The aim is to find the uniaxial strain along z at which BaZrO3 (cubic perovskite) has a volume per atom of 15.39 Å³, within 0.02 Å³. Method: PBE in the unnamed plane-wave code. Runs are possible only at the following settings: 0, +0.6, +1.2, +1.8, +2.4 and +3 %.

A run at +1.2 % yields 15.29 Å³.

So far the result is too low. Because stretching a crystal usually gives it more volume, the search moves to +2.4 %, which gives 15.47 Å³.

A straight line through the two latest runs points to about +1.87 %. The run at +1.8 %, closest to it, gives 15.38 Å³.

The result lies within the tolerance, so no further run is needed.

The table gives every run from this text in the order it was made.

| strain (%) | volume per atom (Å³) |
|---|---|
| 1.2 | 15.29 |
| 2.4 | 15.47 |
| 1.8 | 15.38 |